# Crystals of two elements: selection by band gap

Goal: a band gap of 2.9 eV, within 0.1 eV, among 9 crystals of two elements. Method WC, program GPAW 26.7.0, one crystal per run. Geometry from a prior relaxation with PBE. Mean atomic mass is available for every candidate:

```json
[
  {"candidate": "ZrSi", "structure": "Pnma", "mean atomic mass (u)": 59.7},
  {"candidate": "TeO2", "structure": "P4_32_12", "mean atomic mass (u)": 53.2},
  {"candidate": "TiSi2", "structure": "Fddd", "mean atomic mass (u)": 34.7},
  {"candidate": "CrTe", "structure": "NiAs type", "mean atomic mass (u)": 89.8},
  {"candidate": "FeNi", "structure": "CsCl type", "mean atomic mass (u)": 57.3},
  {"candidate": "SeO2", "structure": "P4_32_12", "mean atomic mass (u)": 37.0},
  {"candidate": "In2O3", "structure": "C2/m", "mean atomic mass (u)": 55.5},
  {"candidate": "SO2", "structure": "P4_32_12", "mean atomic mass (u)": 21.4},
  {"candidate": "SiGe", "structure": "zinc blende", "mean atomic mass (u)": 50.4}
]
```

The choice of candidates relies on earlier results for crystals of two elements, in which a higher mean atomic mass has mostly come with a smaller band gap.

TeO2 first. Result 2.7 eV. To bring the result up, SiGe is calculated next, with a lower mean atomic mass of 50.4 u. It gives 0.6 eV. Away from the target with SiGe, contrary to what mean atomic mass suggested. Continuing the search. To bring the result up, SO2 is calculated next, with a lower mean atomic mass of 21.4 u. It gives 2.9 eV. This is the crystal sought. Search closed.